**Tuning the minimum direct gap of AlGa2As3 (Imm2) by biaxial strain in the (001) plane**

At which biaxial strain in the (001) plane does AlGa2As3 (Imm2) have a minimum direct gap of 0.74 eV, within 0.01 eV? To be answered by PBE+D3(BJ) calculations in CP2K 2026.2. Runs are available only at -1.6, -0.8, 0, +0.8 and +1.6 %.

The first calculation, at -1.6 %, gives 0.92 eV. Result of the first run is above the target. That run already sat at the limit of the range, so the search can only move one way. -0.8 % gives 0.89 eV. Continue further, to +0.8 %: 0.74 eV. At +0.8 %: 0.74 eV. Meets 0.74 eV. Search closed after three runs.